For Co3Rh (P-6m2), I searched for the strain along [0001] under uniaxial stress that brings the transverse strain to −0.137 % ± 0.020 %. All runs used CHGNet 0.3.0 in the chgnet package. I can only run calculations at the following settings: -1, -0.5, +0.5 and +1 %.

The first run, at −0.5 %, gave 0.105 %. So far the result is too high. It is known that a crystal that is stretched in one direction usually shrinks across it. On that basis I continued with +1 %, which gave −0.230 %. From a straight line through the last two runs I expected the target near +0.58 %. The run at +0.5 %, the nearest setting, gave −0.128 %. The result lies within the tolerance of the target, so no further runs are needed.